**Searching crystals that contain barium for a chosen formation energy**

This part looks for a crystal among 14 crystals that contain barium whose formation energy is -2.2832 eV/atom, with a tolerance of 0.1000 eV/atom. Candidates are calculated one after the other with PBE, using SIESTA.

From previous calculations, the volume per atom is known for all of the candidates. These values are collected in the table.

| candidate | structure | volume per atom (Å³) |
|---|---|---|
| Ba2SrSn3O9 | P-3m1 | 14.6 |
| BaHCl | P4/nmm | 23.8 |
| BaAu2 | P6/mmm | 29.3 |
| BaAlAg2 | R-3m | 27.4 |
| BaMgSO | R3m | 20.6 |
| BaHgSe2 | R-3m | 45.3 |
| Ba3Zr2HfO9 | P4/mmm | 15.1 |
| Ba3CdP2O | P4/mmm | 32.3 |
| Ba4SeS3 | Pm-3m | 34.5 |
| Ba2VBiO6 | I4/m | 15.3 |
| BaZr2SnO6 | P4/mmm | 14.9 |
| Ba2LaTaO6 | C2/m | 16.6 |
| Ba2LaAg3O7 | Pmmm | 16.5 |
| RbBaInP2 | P-4m2 | 40.7 |

Previous results for crystals that contain barium indicate that the formation energy is mostly higher where the volume per atom is larger. This relation guided the search.

For the first candidate, Ba2LaAg3O7, the calculated formation energy is -1.6736 eV/atom. The result lies above the target, so Ba2SrSn3O9 is tried next, as its volume per atom is smaller (14.6 Å³). It gives -2.2576 eV/atom. This matches the target of -2.2832 eV/atom within the tolerance, so the search among the crystals ends here.